## Screening crystals that contain carbon for a target shear modulus

Out of 13 crystals that contain carbon, we want the one with a shear modulus of 203.98 GPa, within 5.00 GPa. Calculations use r2SCAN in GPAW and treat one candidate at a time. The formation energy of every candidate is already known from previous calculations. The values are collected here:

```json
[
  {"candidate": "Hf3TaC4 (Pm-3m)", "formation energy (eV/atom)": -1.06},
  {"candidate": "TaC (rock salt)", "formation energy (eV/atom)": -0.73},
  {"candidate": "Ge5C3 (P-43m)", "formation energy (eV/atom)": 0.57},
  {"candidate": "HfC (rock salt)", "formation energy (eV/atom)": -1.14},
  {"candidate": "SiC (wurtzite)", "formation energy (eV/atom)": -0.32},
  {"candidate": "GeC (wurtzite)", "formation energy (eV/atom)": 0.32},
  {"candidate": "Ge3C (P-4m2)", "formation energy (eV/atom)": 0.53},
  {"candidate": "TiC (zinc blende)", "formation energy (eV/atom)": -0.36},
  {"candidate": "GeC (zinc blende)", "formation energy (eV/atom)": 0.32},
  {"candidate": "ZrC (rock salt)", "formation energy (eV/atom)": -1.07},
  {"candidate": "ZrTaC2 (P4/mmm)", "formation energy (eV/atom)": -0.91},
  {"candidate": "GeC (rock salt)", "formation energy (eV/atom)": 1.23},
  {"candidate": "NbC (rock salt)", "formation energy (eV/atom)": -0.70}
]
```

Among crystals that contain carbon, a higher formation energy has so far mostly gone with a lower shear modulus. This guides the choice of the next candidate. Our first candidate, GeC (wurtzite), gives 164.03 GPa. As the value falls short of the target, the next candidate is chosen with a lower formation energy. This is SiC (-0.32 eV/atom), which yields 199.68 GPa. That makes it the crystal we set out to find.